The mean nearest-neighbour distance of Zn2TeSe (P-4m2) is to be brought to 2.5407 Å, within 0.0010 Å, by adjusting the biaxial strain in the (001) plane. Each setting is calculated with PBE using GPAW. Calculations are available only at the following settings: -3.6, -2.4, -1.2 and 0 %.

A first calculation at 0 % gives 2.5499 Å. As the result to date is too high, and because stretching a crystal usually moves its atoms apart, the search moves to -1.2 %. This gives 2.5400 Å. As this falls within the tolerance, the search is complete.